## Finding a crystal with a given Debye temperature among crystals that contain titanium

Which of 13 crystals that contain titanium has a Debye temperature of 522.35 K, within 20.00 K? To answer this, the Debye temperature was calculated for one candidate at a time with PBEsol in VASP.

The mean atomic mass is already known for every candidate and is listed below.

```
candidate   structure  mean atomic mass (u)
TiSi4GeN8       F-43m                    25
Ti2NiPtGe2        R3m                    82
TiSO            P2_13                    32
ZrHfTi2N4        Pmmm                    53
ZrTiCo2As2      P-4m2                    68
Ti3AuC          Pm-3m                    71
Ti4CN2         I4/mmm                    33
TiMo2CN2        P-6m2                    47
Ba2TiMoO6       Fm-3m                    51
TiNb3H8         Pm-3m                    28
TiPdSi           Pnma                    61
Hf2TiB6          R-3m                    52
Ti2Zn        P6_3/mmc                    54
```

Since, for crystals that contain titanium, a higher mean atomic mass has mostly been found together with a lower Debye temperature, this trend served as a guide for the choice.

To begin, Hf2TiB6 is taken, giving a Debye temperature of 813.12 K. Too high. A crystal with a higher mean atomic mass is chosen, Ti3AuC (71 u), and gives 516.69 K. This matches 522.35 K within the tolerance, and the search ends with this crystal.